# Finding the biaxial strain in the (001) plane that gives ZnIn2Se4 (I-4) a chosen minimum direct gap

We want the biaxial strain in the (001) plane that brings the minimum direct gap of ZnIn2Se4 (I-4) to 1.951 eV, to within 0.003 eV. Calculations with HSE06+D3(BJ) in VASP are used to find it. All structures were first relaxed with PBEsol and then used as they were. Only the settings -2, -1, 0, +1 and +2 % can be used for runs.

The first run, at 0 %, gives 1.921 eV. This is below the target, and one run does not show which way to go, so a second run is made at +1 %. It gives 1.944 eV.

The result moved toward the target without reaching it, so the next run goes further, to +2 %, and gives 1.951 eV. Since this is close enough to 1.951 eV, within the tolerance, no further runs are needed. The search took three runs in total.